This search targets a mean nearest-neighbour distance of 1.7419 Å (within 0.0300 Å) among 10 crystals of 5 elements. I calculate candidates one by one with SevenNet-0 in SevenNet 0.13.0. I use the known mean atomic mass of the candidates, given below, to guide the search.

| candidate | structure | mean atomic mass (u) |
|---|---|---|
| BaLi2MgP2O8 | P-3 | 26.10 |
| Ba4ZrHfSn2O12 | I4/mmm | 62.42 |
| MgCdGeSnO6 | R3 | 42.40 |
| AlGaCd2As2S2 | Pm | 66.94 |
| Sc2Al3GaIn2O12 | R3 | 33.11 |
| Li4Mg2SiGeO8 | Pm | 19.07 |
| ScZr3HfAlN2 | P3m1 | 69.01 |
| MgSiGeSnN4 | P1 | 37.47 |
| Al3In3SbAs4P | Cm | 73.15 |
| Li2MgSnSe2S2 | Pc | 47.37 |

In earlier results for crystals of 5 elements, candidates with a higher mean atomic mass mostly showed a larger mean nearest-neighbour distance. I choose the next candidate accordingly.

I begin with AlGaCd2As2S2 and find a mean nearest-neighbour distance of 2.4265 Å. The result exceeds the target. I therefore choose BaLi2MgP2O8, whose mean atomic mass is lower at 26.10 u, and obtain 1.7561 Å. This crystal is the one sought, as its value is close enough to 1.7419 Å to meet the tolerance.